For BaSrO2 (R-3m), a minimum direct gap of 3.751 eV is wanted, within 0.010 eV. The biaxial strain in the (0001) plane that gives it is found from HSEsol calculations in the unnamed code. For the structures, an earlier relaxation with PBE was used. The runs are limited to -4.5, -3, -1.5 and 0 %.

The starting point is 0 %. There, 3.948 eV is found. Too high a value was returned by the first run. That run had been made at an extreme setting. For this reason the remaining candidates all lie on one side, and -1.5 % is taken next. The result is 3.910 eV. The last change helped, but not enough. So the search goes further, to -3 %. There, 3.842 eV is found. By a linear estimate, about -5.0 % is needed. This is rounded to -4.5 %. There, 3.754 eV is obtained. This lies within the tolerance of the target. The search is finished after four runs.